**GaCdCu (Pmmm): density controlled by biaxial strain in the (001) plane**

The density of GaCdCu (Pmmm) is to be brought to 7.735 g/cm³, within 0.010 g/cm³, by varying the biaxial strain in the (001) plane. Each run is a PET-MAD-S 1.6 calculation in UPET 0.3.1. Runs are possible only at the following settings: -2.25, -1.5, -0.75 and 0 %.

The first run, at 0 %, gives 7.603 g/cm³. -0.75 % is chosen next, because the value is too low and stretching a crystal usually lowers its density. It gives 7.672 g/cm³. By a straight line through the last two points, the target lies at about -1.43 %. -1.5 % is nearest and gives 7.738 g/cm³. That is within the tolerance. The search stops here, after three runs.

In order, the runs were as follows.

```json
[
  {"strain (%)": 0, "density (g/cm³)": 7.603},
  {"strain (%)": -0.75, "density (g/cm³)": 7.672},
  {"strain (%)": -1.5, "density (g/cm³)": 7.738}
]
```